Question: which of the 9 crystals that contain aluminium has a minimum direct gap of 4.80 eV, within 0.10 eV? I calculate the minimum direct gap with DSH in VASP 6.6.1, one candidate at a time. Structure relaxation was done earlier, with PBEsol.

The mean atomic mass of each candidate, known before the search:

| candidate | mean atomic mass (u) |
|---|---|
| Al2GaP3 (Imm2) | 36.1 |
| Al2GaSb3 (Imm2) | 81.5 |
| Al2GaN3 (Imm2) | 27.6 |
| Al3In2As4P (Imm2) | 64.1 |
| ScAlN2 (Pmc2_1) | 25.0 |
| Al2GaAs3 (Imm2) | 58.1 |
| Sc2AlInN4 (P2/m) | 36.0 |
| AlO (Immm) | 21.5 |
| NbAlO4 (P2_12_12) | 30.6 |

Among crystals that contain aluminium, a higher mean atomic mass has mostly gone with a smaller minimum direct gap in earlier results, so I let the mean atomic mass guide my choice.

I start with Al2GaSb3: 1.74 eV. The result is too low. Next is Al2GaN3, with a mean atomic mass of 27.6 u, which is lower. It gives 5.18 eV. A straight line through the last two results puts the target at a mean atomic mass of about 33.6 u. Of the candidates left, Sc2AlInN4 is nearest (36.0 u), and it gives 3.04 eV. Taking the last two results as a straight line, the target lies at a mean atomic mass near 29.1 u, so I calculate NbAlO4 (30.6 u) next: 4.86 eV. It matches 4.80 eV within the tolerance, so this is the crystal I wanted.